Selection from crystals of space group P2_1/c by Young's modulus

Using SevenNet with SevenNet-l3i5, the Young's modulus was computed candidate by candidate to find which of 12 crystals of space group P2_1/c comes to 127.88 GPa within 8.00 GPa. For reference, the table below lists the formation energy of all candidates, taken from earlier calculations.

```
candidate	formation energy (eV/atom)
CoAgBi4	0.10
NbGaO4	-2.04
LaYAl2O6	-3.10
ZnP4	-0.12
BaSnO2	-2.00
RbCOF3	-2.05
NaBO2	-2.25
LiLa2TaO6	-3.14
NbAlO4	-2.52
CoAgSb4	-0.06
CdP4	-0.09
Ba2As2O5	-2.06
```

For crystals of space group P2_1/c, earlier results indicate that the Young's modulus is mostly lower where the formation energy is higher. This relation was used to choose candidates. For Ba2As2O5, the first candidate, the result is 49.37 GPa. Since the value is below the target, the next choice is LiLa2TaO6, whose formation energy is lower at −3.14 eV/atom. The result is 123.62 GPa. This crystal is therefore the one sought, and the search ends here.